# A search among crystals that contain chromium for a given volume per atom

The aim is to find, among 14 crystals that contain chromium, one whose volume per atom is 11.0 Å³ within 0.2 Å³. Candidates are done one at a time, with PBE in VASP.

Known beforehand is the mean atomic mass of every candidate:

```
candidate,mean atomic mass (u)
YMn4Cr4Fe4 (I4/mmm),56.92
Cr2WMoN4 (Cm),54.98
Li2CrO3 (C2/c),18.98
Cr2CN (P-3m1),32.50
TaCrP2 (Imm2),73.72
Cr2Mo3B (P4_132),67.11
Pr2CrIr5C2 (P4/mbm),131.89
Ta2CrFe3 (Cmcm),96.91
CrFeCN (P3m1),33.46
ErCr6Pb6 (Cmmm),132.50
Cr2SiP4 (Pnma),36.57
NbCrW3N5 (P3m1),76.65
Cr2RuBC (Pnnm),45.58
Ta5CrC6 (Cmmm),85.73
```

Earlier results for crystals that contain chromium show that a higher mean atomic mass mostly goes with a larger volume per atom. This guides the choice among the candidates.

The first calculation, for NbCrW3N5, gives 10.1 Å³.

That is too low. The next candidate has a higher mean atomic mass. It is Ta5CrC6, at 85.73 u, and it gives 11.0 Å³.

This crystal matches the target. The search ends after two runs.